### The maximum zone-centre phonon frequency without LO shift of crystals of space group Fm-3m that contain silicon and the choice of a candidate

Calculations with MACE-MPA-0 in MACE 0.3.16, made for one candidate at a time, are to find which of 13 crystals of space group Fm-3m that contain silicon has a maximum zone-centre phonon frequency without LO shift of 290.2 cm⁻¹, within 20.0 cm⁻¹.

The mean nearest-neighbour distance of every candidate is known from previous calculations and is collected in the following table.

| candidate | mean nearest-neighbour distance (Å) |
|---|---|
| LiOsSi2O6 | 2.0615 |
| Cd2SiSnO6 | 1.9928 |
| Ba2TiSiO6 | 2.0740 |
| Ca2SiGeO6 | 1.9688 |
| TiSiPb2O6 | 2.0454 |
| FeSi3 | 2.5149 |
| Ba2SiGeO6 | 2.0788 |
| MnCd2SiO6 | 1.9718 |
| Ca6AuSiN2 | 2.6151 |
| ZrCd2SiO6 | 2.0074 |
| Fe3Si | 2.4412 |
| Sr2HfSiO6 | 2.0343 |
| Cs2CdFeSi6N6 | 2.0331 |

The choice of candidates rests on earlier results for crystals of space group Fm-3m that contain silicon: in these, a larger mean nearest-neighbour distance usually comes with a lower maximum zone-centre phonon frequency without LO shift. Sr2HfSiO6 is taken first, with a result of 795.3 cm⁻¹. Too high a result calls for a larger mean nearest-neighbour distance. The choice falls on Fe3Si, whose mean nearest-neighbour distance is 2.4412 Å, and it gives 293.2 cm⁻¹. The result agrees with 290.2 cm⁻¹ within the tolerance, which identifies this crystal as the one sought.